# ZrTi3O8 (Cm): search over biaxial strain in the (010) plane for a target volume per atom

The question was at which biaxial strain in the (010) plane the volume per atom of ZrTi3O8 (Cm) came to 12.354 Å³, within 0.020 Å³. This was answered by rigid-ion Morse calculations in LAMMPS 22 Jul 2025. We could run the calculations at 0, +1, +2 and +3 %, and at no other settings.

Run 1 was made at 0 % and gave 12.197 Å³. The value so far was too low. Since stretching a crystal usually gives it more volume, the next run used +1 %, on the side this pointed to, and gave 12.356 Å³. This result was close enough to the target of 12.354 Å³, within the tolerance, and the search was finished.